# Setting the mean nearest-neighbour distance of GaIn3As4 (P-43m) through the choice of strain along [111] under uniaxial stress

We look for the strain along [111] under uniaxial stress that brings the mean nearest-neighbour distance of GaIn3As4 (P-43m) to 2.5776 Å, to within 0.0006 Å, with MACE-MPA-0 calculations run in MACE 0.3.16. Runs can be done only at -0.8, 0, +0.8 and +1.6 %.

The run at 0 % comes first and returns 2.5846 Å.

So far the result is too high, and stretching a crystal usually moves its atoms apart. The search therefore moves to −0.8 % and obtains 2.5779 Å.

After two runs, the search ends at −0.8 % with 2.5779 Å, which meets the target of 2.5776 Å.